We looked for the biaxial strain in the (100) plane at which the mean nearest-neighbour distance of GaInAsP (Pm) comes to 2.440 Å, give or take 0.004 Å. All runs were done with PET-OMat-S in UPET. We only have calculations at -3, -1.5, 0, +1.5 and +3 %, so those are the settings to choose from.

We start at 0 %, which gives 2.481 Å.

The value so far is too high. Since stretching a crystal usually moves its atoms apart, the next setting to try is -3 %, which gives 2.439 Å. Done: -3 % gives 2.439 Å, which meets the target of 2.440 Å. In all, the search needed two runs.